At which strain along [110] under uniaxial stress does YSc2InN4 (I-4m2) reach a minimum direct gap of 0.506 eV, within 0.008 eV? We answer this with LDA calculations in CP2K 2026.2. Runs can only be done at -3, -2, -1 and 0 %.

Starting at 0 %, the calculation yields 0.599 eV. Because the first run already sat at one end of the range and came out too high, the search can only move to one side. With -2 %, the result is 0.504 eV. This lies within the tolerance of the target, so the search ends after two runs.